The aim is to find the pressure at which the volume per atom of Se2C (rutile) comes to 22.350 Å³, within 0.400 Å³. Calculations with r2SCAN+rVV10 in VASP 6.6.1 are used for this. The runs are restricted to the settings 0, 1.5, 3, 4.5 and 6 GPa. Intermediate values cannot be computed.

The search begins at 0 GPa, with a result of 30.050 Å³. As pressure lowers the volume per atom, and the present result is too high, the setting 1.5 GPa lies on the appropriate side. Its run gives 25.853 Å³. The last two runs, joined by a straight line, point to about 2.8 GPa. At 3 GPa, the nearest setting available, the result is 23.874 Å³. By a linear estimate from the last two runs, the target lies near 4.2 GPa. The closest available setting, 4.5 GPa, gives 22.555 Å³. This is within the tolerance, and the search ends here.